Task: among 10 crystals of space group I4/mmm that contain phosphorus, find one with a mean nearest-neighbour distance of 2.387 Å, within 0.020 Å. Each candidate is calculated in turn with PBEsol in VASP. Known values of the mean atomic mass for all candidates:

```
candidate    mean atomic mass (u)
BaSn2P2                     87.34
Sr2Ti2P2OF2                 42.99
CsTi2P2                     58.12
Li3PO4                      14.47
CsSc2P2                     56.95
CsW2P2                     112.51
BaNi2P2                     63.33
KFe2P2                      42.55
SrFe2P2                     52.25
Ca2InPO2                    42.99
```

The rule for crystals of space group I4/mmm that contain phosphorus is simple. A higher mean atomic mass mostly comes with a larger mean nearest-neighbour distance. So mean atomic mass guides the search.

First candidate: CsSc2P2. Result: 2.859 Å.

Too high. Next is Li3PO4, whose mean atomic mass is lower (14.47 u). The result is 1.800 Å.

A linear estimate from the last two results gives a mean atomic mass of about 38.02 u. The closest remaining candidate is KFe2P2 (42.55 u). Its result is 2.398 Å.

The result meets 2.387 Å. This is the crystal we sought, found after three runs.